Which of 9 crystals that contain silicon has a density of 9.6 g/cm³, within 0.3 g/cm³? This was determined by calculating the density of one candidate at a time in SIESTA with PBE.

The following table lists the mean atomic mass of the candidates, which is known beforehand.

| candidate | structure | mean atomic mass (u) |
|---|---|---|
| VPt7Si5Ge3 | Pm | 110.9 |
| VPtSi | half-Heusler | 91.4 |
| Mg2Zn2SiSnO8 | Imm2 | 32.4 |
| Ni3IrSi4 | R3 | 60.1 |
| ZrIr2MoSi2 | Pmc2_1 | 104.6 |
| TaSi5SnC5 | Cm | 41.7 |
| YTaCu2Si4 | P4mm | 63.7 |
| SiGeO4 | I-4 | 27.5 |
| Zr2Si3C5 | R3m | 32.7 |

The choice was guided by a trend seen in earlier results for crystals that contain silicon: a higher mean atomic mass mostly comes with a higher density.

For Zr2Si3C5, taken as the first candidate, 4.2 g/cm³ is obtained. To bring the result up, VPtSi was tried, having a higher mean atomic mass of 91.4 u. It gives 9.2 g/cm³. A linear estimate from the last two results places the target near a mean atomic mass of 96.1 u. The closest remaining candidate is ZrIr2MoSi2, at 104.6 u, which gives 11.3 g/cm³. No crystal meeting the criterion was identified in three runs. The required mean atomic mass is estimated to lie between 91.4 u and 104.6 u, judging from the results obtained and the rule followed in the search. None of the candidates not yet computed has a value in that range. The best result was recorded for VPtSi: 9.2 g/cm³.